At what biaxial strain in the (001) plane does Mg3CdO4 (Pm-3m) reach a minimum direct gap of 2.890 eV, to within 0.020 eV? Calculations with PBEsol in VASP can settle this. Only the following settings are available for the runs: -2, -1, 0, +1 and +2 %.

The first run, at 0 %, gives 3.014 eV. Too high, but a single run doesn't show the trend. A second run at -2 % gives 3.156 eV. A linear estimate from the last two runs says about +1.7 %. So the next run is at +2 %, the nearest available, giving 2.789 eV. A straight line through the last two runs reaches the target at about +0.9 %. The nearest available setting is +1 %, which gives 2.901 eV. That is within the tolerance, so the search stops here.